Which of the crystals of space group C2/m has the volume per atom we are after

The question was which of 13 crystals of space group C2/m has a volume per atom of 19.6 Å³, within 0.5 Å³. I calculated the volume per atom one candidate at a time with PET-MAD-S 1.6 in UPET 0.3.1.

Here are the known values of the mean atomic mass for all the candidates.

```
candidate   mean atomic mass (u)
Co3Pd2PtO6                    57
NaMgGa8                       61
AlGaSe3                       67
TiO2                          27
TaW3Si8                       80
Pb4TeSe3                     149
Si                            28
Al2Ni                         38
ZnCd2C3N6                     34
Sc3Al2N5                      26
Cd2As2O7                      44
Sc3AlGa2N6                    32
Sc3AlIn2N6                    40
```

For crystals of space group C2/m, previous results suggest that the mean atomic mass and the volume per atom mostly rise together. Candidates with a higher mean atomic mass should therefore have a larger volume per atom, and I chose on that basis.

I started with AlGaSe3, which gave 22.5 Å³. To bring the value down, I chose Co3Pd2PtO6, with a lower mean atomic mass of 57 u, and it gave 10.2 Å³. Going by a straight line through the last two results, a mean atomic mass of about 65 u should hit the target. That made NaMgGa8, with 61 u, the next choice, and it gave 19.3 Å³. That puts it within the tolerance, so I stopped the search with this crystal.